We look for a crystal with an effective hole mass of 0.288 mₑ, within 0.070 mₑ. There are 14 single layers to choose from. Each candidate is calculated on its own, with r2SCAN+D3(BJ) in the unnamed code.

Earlier calculations give the minimum direct gap of each candidate. The table lists them.

| candidate | minimum direct gap (eV) |
|---|---|
| Ge3As2P | 1.97 |
| ZnSnSe2 | 1.70 |
| In2Se3 | 1.76 |
| As2Te2S | 1.18 |
| Ga2TeSe | 1.74 |
| TiGeTe6 | 0.61 |
| GaInS2 | 2.53 |
| MgMn2O8 | 2.10 |
| Pt2Sn3S10 | 2.05 |
| GaTeCl | 2.90 |
| ZnGa2S4 | 1.88 |
| Hg3AsSe3SI | 2.16 |
| InSbS | 2.18 |
| Al2Se5 | 1.92 |

This rule holds for single layers in earlier results: if the minimum direct gap is larger, the effective hole mass is mostly larger too. It guides the search. The search begins with In2Se3, which gives 0.448 mₑ. The value is above the target. So the next crystal should have a smaller minimum direct gap. ZnSnSe2 has 1.70 eV, and it gives 0.253 mₑ. This meets the target: ZnSnSe2 gives 0.253 mₑ. The search took two runs.